The task is to find which of 10 crystals of space group I4_1/amd has an elastic constant C11 of 154 GPa, within 6 GPa. The elastic constant C11 is computed with PBEsol in VASP 6.6.1, one candidate at a time. Earlier calculations give the following values of formation energy for the candidates:

```
candidate	formation energy (eV/atom)
ScPO4	-3.0257
YTaO4	-3.2213
Ge2C	0.5889
YAsO4	-2.4773
ScAsO4	-2.3305
ScNO4	-1.4922
SiSn2	0.1453
CrB	-0.5857
TiSiS4	-0.8466
ScSbO4	-2.1658
```

Earlier results for crystals of space group I4_1/amd show that those with a higher formation energy mostly have a lower elastic constant C11. We use this to guide the choice of the next candidate.

1. First up is ScPO4, with a calculated elastic constant C11 of 291 GPa.
2. Too high. We move to a crystal with a higher formation energy, namely ScNO4 (−1.4922 eV/atom), which gives 191 GPa.
3. A straight line through the last two results suggests a formation energy near −0.9248 eV/atom. TiSiS4, at −0.8466 eV/atom, is the nearest remaining candidate and yields 151 GPa.

That meets the requirement, and this crystal is the one the search was after. The search took three runs.